At which pressure does YAgO2 (P6_3/mmc) reach a band gap of 2.71 eV, within 0.01 eV? Runs with PBEsol in the unnamed plane-wave code answer this. Only 0, 4, 8, 12 and 16 GPa are open for calculation.

Run 1: 0 GPa, result 2.60 eV. Too low on the first run, which already used an extreme setting. The search can only continue on the opposite side. 4 GPa gives 2.65 eV.

The last two runs put the target at about 8.8 GPa on a straight line. The closest setting, 8 GPa, gives 2.70 eV. Close enough to the target of 2.71 eV. Search finished.